HfTaMoSi6 (P2): the biaxial strain in the (100) plane required for a prescribed density

Calculations at the PBEsol level in VASP were used to locate the biaxial strain in the (100) plane at which HfTaMoSi6 (P2) attains a density of 7.690 g/cm³, to within 0.020 g/cm³. Runs can be carried out only at 0, +1.2, +2.4 and +3.6 %, with no intermediate settings.

We began at +3.6 %, which yields 7.558 g/cm³.

With the current value too low, the choice of the next setting follows from the fact that stretching a crystal usually lowers its density. Accordingly, +2.4 % is calculated next and yields 7.698 g/cm³.

With this result inside the tolerance, the search stops, having taken two runs in total.

Interpolated between the runs, the setting giving precisely 7.690 g/cm³ lies at about +2.47 %.